The search is among 11 crystals that contain nitrogen. The target is a minimum direct gap of 3.661 eV, within 0.100 eV. Calculations are made singly, with rSCAN in GPAW 26.7.0. For the structures, an earlier relaxation with PBEsol was used.

The mean atomic mass of each candidate is available beforehand. It is shown here.

```
candidate  structure  mean atomic mass (u)
YSc4InN6        P4mm                  39.0
Al2GaN3         P3m1                  27.6
GaAlN2            Cm                  31.2
AlIn2N3         P3m1                  49.8
TaNbN2            Pc                  75.5
YAlN2         P4/mmm                  36.0
Al4GaInN6         Cm                  31.4
ScGaN2           R3m                  35.7
Sc5AlN6        P-6m2                  28.0
AlIn5N6         P3m1                  57.1
LuAlN2        P4/mmm                  57.5
```

Among crystals that contain nitrogen, a higher mean atomic mass has mostly been found together with a smaller minimum direct gap. The choice of candidates is guided by this.

The first choice is GaAlN2, with a result of 3.539 eV. This is too low. So a crystal with a lower mean atomic mass is taken next: Sc5AlN6, with 28.0 u. It gives 1.869 eV. The rule of thumb fails for Sc5AlN6. Its result lies further from the target. The mean atomic mass alone is not enough. The search proceeds. Since the result is too low, we moved to a lower mean atomic mass and calculated Al2GaN3 (27.6 u), obtaining 3.678 eV. This is the crystal that was looked for, and the search ends.